Calculations with PBEsol in VASP were used to determine at which biaxial strain in the (001) plane the volume per atom of W3MoO12 (I4mm) came to 14.02 Å³, within 0.01 Å³. Only the settings -0.5, 0, +0.5 and +1 % were available for the runs.

The first run, at 0 %, gave 13.94 Å³. The result up to this point had been too low. As stretching a crystal usually gives it more volume, +0.5 % lay on the side that should correct this, and it gave 14.02 Å³. Since this fell within the tolerance, the search stopped after two runs.